To identify a crystal with a shear modulus of 96.25 GPa (tolerance 4.00 GPa) among 14 crystals of space group Pmn2_1, MACE-MPA-0+D3(BJ) calculations were run in MACE for one candidate at a time.

The table below gives the formation energy for each candidate, as obtained in previous calculations.

```
candidate  formation energy (eV/atom)
MgZnO2                         -2.213
AlHO2                          -2.516
GaAlP2                         -0.486
HfSiO4                         -3.187
In2TeSe                        -0.383
HfSnO4                         -2.838
LiGaS2                         -1.045
CdBi2O6                        -1.019
HfGeO4                         -2.765
ScInO3                         -2.610
GaAlSb2                        -0.102
InBN2                          -0.203
GaAlAs2                        -0.374
InAlN2                         -0.746
```

Candidates were selected using the trend found earlier for crystals of space group Pmn2_1: a higher formation energy mostly came with a lower shear modulus.

A first calculation for ScInO3 yielded a shear modulus of 52.83 GPa. The result was too low, so a crystal with a lower formation energy was chosen next: HfSiO4, with a formation energy of -3.187 eV/atom. It gave 127.07 GPa. A linear estimate from the two most recent results put the target near a formation energy of -2.947 eV/atom. The closest remaining candidate was HfSnO4, with -2.838 eV/atom, which yielded 94.15 GPa. This crystal met the requirement, and the search ended after three runs.